Finding the shear strain between [110] and [001] that gives GaAs (zinc blende) a chosen band gap

At which shear strain between [110] and [001] does the band gap of GaAs (zinc blende) reach 0.382 eV, within 0.004 eV? Calculations with PBE+D3(BJ) in VASP answer this. Calculations can be run only at the settings 0, +0.75, +1.5 and +2.25 %, so the answer has to be taken from among these values.

The result of the first run, at +2.25 %, is 0.326 eV.

A result below the target from the first run, made at an extreme setting, leaves only one side of the range to explore. The search therefore moves to +0.75 %, where the value is 0.385 eV.

This is within the tolerance of the target, so the search ends after two runs.

An interpolation between the runs places the exact value of 0.382 eV at about +0.826 %.